Among 16 crystals of three elements, one is sought whose transverse speed of sound lies within 0.08 km/s of 2.98 km/s. Each candidate is calculated in turn with r2SCAN in the unnamed plane-wave code. The mean nearest-neighbour distance of each candidate is known from earlier calculations and is listed below.

| candidate | structure | mean nearest-neighbour distance (Å) |
|---|---|---|
| CeZr3O8 | Pm-3m | 2.2294 |
| Al2NiPt5 | I4/mmm | 2.7042 |
| TaNb2W | Heusler | 2.8246 |
| Ta5Mo3N8 | Amm2 | 2.1871 |
| HfTiO4 | I4_1md | 1.9695 |
| ThRu3B2 | P6/mmm | 2.3567 |
| In4P3N | P-43m | 2.3560 |
| SiSnC2 | P3m1 | 1.9537 |
| Mg3InC | Pm-3m | 2.4178 |
| TiAlAg | I4mm | 2.7543 |
| VMoC | P3m1 | 2.0502 |
| VPdPt | Pmmn | 2.6631 |
| AlNiCu | P3m1 | 2.4640 |
| ScInN2 | P4/mmm | 2.2849 |
| NaNbO3 | R3c | 1.9870 |
| PtRhIr2 | P4mm | 2.6903 |

The choice is guided by earlier results for crystals of three elements: in most of them, a larger mean nearest-neighbour distance is accompanied by a lower transverse speed of sound.

The first candidate is ThRu3B2, and its transverse speed of sound comes out at 3.10 km/s. This is too high, so a crystal with a larger mean nearest-neighbour distance is taken next: AlNiCu, with 2.4640 Å. It gives 2.96 km/s. The crystal sought has thus been found, and the search is complete.